### A crystal with a given longitudinal speed of sound among crystals that contain tin

We search 12 crystals that contain tin for a longitudinal speed of sound of 6.01 km/s, within 0.10 km/s. Each candidate is calculated in turn with MACE-MPA-0 in MACE.

The following table gives the volume per atom of every candidate. The values come from earlier calculations.

| candidate | volume per atom (Å³) |
|---|---|
| BaZr2SnO6 (Pmm2) | 15.37 |
| Ni2CuSn (Pmmm) | 13.34 |
| Sn4Se3S5 (R3m) | 25.41 |
| Ge3Sn2Te5 (C2/m) | 29.21 |
| VSnO4 (P-42_1m) | 11.40 |
| Si3Sn3N8 (Cc) | 13.68 |
| CdCu2SnO4 (C2/m) | 14.75 |
| GeSnS4 (P222_1) | 27.30 |
| Cu2AuPdSn2 (I4mm) | 18.07 |
| Pt3SnTe8 (P-3m1) | 27.03 |
| Ge3SnPb3C (Amm2) | 27.62 |
| Si5Sn (P2/m) | 22.66 |

Earlier results for crystals that contain tin show that those with a larger volume per atom mostly have a lower longitudinal speed of sound. This guides the choice. First candidate: Sn4Se3S5. Result: 3.69 km/s. The result falls short of the target. We move to BaZr2SnO6, with a smaller volume per atom of 15.37 Å³, and get 6.07 km/s. This is the crystal sought. The search ends after two runs.